We determine the strain along [001] under uniaxial stress at which the transverse strain of W5Mo3N8 (C2/m) reaches -0.261 % to within 0.060 %, using PBE calculations in VASP. No settings other than -2.4, -1.2, +1.2 and +2.4 % were included in the calculations.

Starting at +2.4 %, we obtain -0.550 %.

The present value is too low. Because a crystal that is stretched in one direction usually shrinks across it, the appropriate next setting is +1.2 %, and this yields -0.287 %.

This value meets the target within the tolerance, and no further calculations are required.